Calculations with LDA in FLEUR are used to search 9 crystals that contain scandium for one whose effective hole mass comes to 0.37 mₑ, allowing a deviation of 0.04 mₑ, with one candidate calculated at a time. Before these calculations were carried out, the crystal structures had been relaxed with a different method, r2SCAN.

For each of the candidates, the minimum direct gap is known from previous calculations, as summarised in the table that follows.

| candidate | minimum direct gap (eV) |
|---|---|
| LaSc2AlO6 (P-3m1) | 3.038 |
| LaLuSc2O6 (P-3m1) | 3.000 |
| Sc2AlN3 (C2/m) | 0.359 |
| Sc2InN3 (P-3m1) | 1.377 |
| ScN (P6_3/mmc) | 1.038 |
| ScAlO3 (cubic perovskite) | 2.236 |
| Sc2AlIn3N6 (C2/m) | 2.346 |
| ScInN2 (Pmn2_1) | 1.591 |
| Sc2TeS2 (Immm) | 1.135 |

For crystals that contain scandium, earlier results indicate that a larger minimum direct gap mostly comes with a larger effective hole mass. This relation is used to direct the search. Starting with Sc2TeS2, the calculation gives an effective hole mass of 0.26 mₑ. Since this is too low, a crystal with a larger minimum direct gap is taken next: Sc2InN3, with a minimum direct gap of 1.377 eV, which gives 0.40 mₑ. This crystal is therefore the one that was sought, and the search ends here.